## Crystal selection by band gap among crystals that contain gallium

Objective: identify which of 11 crystals that contain gallium has a band gap of 0.421 eV, within 0.100 eV. The band gap is calculated for one candidate at a time with RPBE+D3 in VASP. Values of volume per atom for all candidates are available from earlier calculations and are given in the table.

```
candidate          volume per atom (Å³)
GaInSb2 (P3m1)                   32.773
Al2GaInO6 (R3)                   10.593
AlGaIn2O6 (P-6m2)                11.653
GaCuS2 (Pmn2_1)                  16.215
GaAlAs2 (R3m)                    23.276
Ga2SbAs (P-4m2)                  26.463
GaAlSb2 (R3m)                    29.680
Ga2TeSe (R3m)                    28.353
AlGaO3 (R3)                       9.757
GaAlP2 (R3m)                     20.577
GaInS2 (Pmn2_1)                  22.583
```

Earlier results for crystals that contain gallium show that those with a larger volume per atom mostly have a smaller band gap. This guides the choice of candidates.

1. The first candidate is GaAlAs2. Its band gap is 0.881 eV.
2. Since the value exceeds the target, the search moves to a larger volume per atom. Ga2TeSe, at 28.353 Å³, gives 0.405 eV.

The search is complete: the crystal sought has been identified after two runs.